I looked for the pressure at which the volume per atom of InBN2 (P-4m2) reaches 9.813 Å³, within 0.010 Å³, by calculating it with PET-MAD-S 1.6 in UPET 0.3.1. Only 0, 1.5, 3 and 4.5 GPa can be used as settings.

The first run, at 0 GPa, gives 9.946 Å³. At this point the result was too high. It is known that pressure lowers the volume per atom, so the next run used 1.5 GPa and gave 9.878 Å³.

A linear estimate from the last two points gives about 2.9 GPa, so I chose the nearest available setting, 3 GPa. This yields 9.813 Å³. The value is within the tolerance, so the search was complete after three runs.